**AlAs (zinc blende): reaching a target electronic permittivity by varying the pressure**

The task is to find the pressure at which AlAs (zinc blende) has an electronic permittivity of 9.107. A deviation of 0.020 is allowed. Each run uses PBE in VASP. Settings in between cannot be run. The allowed settings are 0, 2, 4 and 6 GPa.

The first run is at 0 GPa. It gives 9.533. The first run was made at an extreme setting. Its result was too high. That leaves only the settings on one side. The next choice is 4 GPa, which gives 9.222. The last two runs give a linear estimate of about 5.5 GPa. The nearest available setting is 6 GPa. There we get 9.120. The result agrees with 9.107 within the tolerance. The search ends after three runs.

The following table summarizes each run from the steps above. Rows appear in the order of the calculations.

| pressure (GPa) | electronic relative permittivity |
|---|---|
| 0 | 9.533 |
| 4 | 9.222 |
| 6 | 9.120 |